The question is which pressure brings the band gap of NaTaN2 (R-3m) to 1.195 eV, within 0.004 eV. Each run uses WC in FLEUR MaX-R8.1. Before these calculations, each structure was relaxed with r2SCAN. Available settings for runs: 0, 2.5, 5, 7.5 and 10 GPa, and none in between.

The first run, at 0 GPa, gives 1.260 eV. The first run used the extreme setting and gave a value that is too high, so only settings on one side remain. The next is 5 GPa, which gives 1.216 eV. The last two runs, joined by a straight line, point to about 7.4 GPa. 7.5 GPa is the closest available and gives 1.194 eV. That is close enough to 1.195 eV, within tolerance, so no further run is made.

Run log, in the order the calculations were made:

| pressure (GPa) | band gap (eV) |
|---|---|
| 0 | 1.260 |
| 5 | 1.216 |
| 7.5 | 1.194 |